**Solving for the strain along [0001] under uniaxial stress at which GaAlN2 (P3m1) reaches a target mean nearest-neighbour distance**

The question is at which strain along [0001] under uniaxial stress the mean nearest-neighbour distance of GaAlN2 (P3m1) reaches 1.904 Å. A tolerance of 0.001 Å is allowed. Calculations with LDA in SIESTA answer it. We can run the calculation at -1, 0, +1 and +2 %, and at no other setting.

First run: at +2 %, the value is 1.908 Å. The value so far is too high. We know that stretching a crystal usually moves its atoms apart. The next setting is therefore +1 %. It gives 1.904 Å. This is close enough. The search is complete after two runs.